### Finding the pressure that sets the change in volume per atom of BiFeO3 (R3c)

This search looks for the pressure at which the change in volume per atom of BiFeO3 (R3c) comes to -5.2 %, within 0.2 %. Each run uses PBE in Quantum ESPRESSO 7.5. Only the values 1.5, 3, 4.5 and 6 GPa can be sampled in the calculations.

The search begins at 1.5 GPa, which gives -1.6 %. Run one used the outermost setting, and the value came out too high. The remaining settings are all on one side. The search moved to 4.5 GPa. This run gave -4.1 %. From a straight line through the last two points, the target lies at about 5.8 GPa. The run at 6 GPa gives -5.3 %. This value is close enough to the target. The search is complete after three runs.